For ScAl3 (Cu3Au type), the energy above the undeformed crystal is to be brought to 25 meV/atom, within 2 meV/atom, by choosing the isotropic strain. Calculations with PBE in the unnamed plane-wave code at different settings settle the question. Calculations are available only at -3, -2.4, -1.8, -1.2 and -0.6 %, so the answer has to be chosen from among these settings.

We begin at -3 % and obtain 42 meV/atom.

The result up to now is too high. It is known that the energy rises as the crystal is deformed further, so the setting should be changed in that sense, and we therefore try -1.8 %, obtaining 14 meV/atom.

The results at -3 % and -1.8 % lie on either side of the target. A run at -2.4 %, between these settings, gives 26 meV/atom.

This is within the tolerance, so the search ends here after three runs.